Locating a wanted shear modulus among crystals of two elements

The aim is to identify, among 10 crystals of two elements, one with a shear modulus of 12.0 GPa within 2.0 GPa, and to this end the candidates are calculated one at a time with PET-OMat-S+D3(BJ) in UPET. The table below gives the volume per atom of the candidates, taken from earlier calculations.

| candidate | structure | volume per atom (Å³) |
|---|---|---|
| InS | P6_3/mmc | 26.32 |
| MgCl2 | CdI2 type | 21.97 |
| ZnTe | wurtzite | 28.22 |
| BaSe3 | C2/m | 28.84 |
| GaSb | zinc blende | 28.79 |
| GaN | zinc blende | 11.51 |
| CdTe | wurtzite | 34.71 |
| Sc2Se3 | R-3m | 23.45 |
| ZrO2 | P4_2/nmc | 11.31 |
| HgTe | wurtzite | 35.18 |

For crystals of two elements, earlier results indicate that a larger volume per atom mostly comes with a lower shear modulus. This relation is used to direct the search.

1. The first crystal calculated is MgCl2, which gives 15.4 GPa.
2. The result lies above the target, so the next candidate should have a larger volume per atom. This is Sc2Se3, whose volume per atom is 23.45 Å³, and it yields 23.7 GPa.
3. The result for Sc2Se3 moved away from the target, contrary to the rule of thumb, which shows that the volume per atom is not all that counts. The search nevertheless continues. With the value too high, the next choice is InS, which has a larger volume per atom of 26.32 Å³ and gives 17.8 GPa.
4. A linear estimate based on the last two results suggests a volume per atom of about 29.14 Å³. Of the remaining crystals, BaSe3 (28.84 Å³) lies nearest to this, and its result is 21.2 GPa.
5. The outcome for BaSe3 goes against the rule of thumb, since it lies further from the target, and so the volume per atom cannot be all that matters. The search carries on. Because the value exceeds the target, CdTe is tried next, since its volume per atom of 34.71 Å³ is larger. It returns 12.2 GPa.

It follows that this is the crystal being looked for, found after five runs.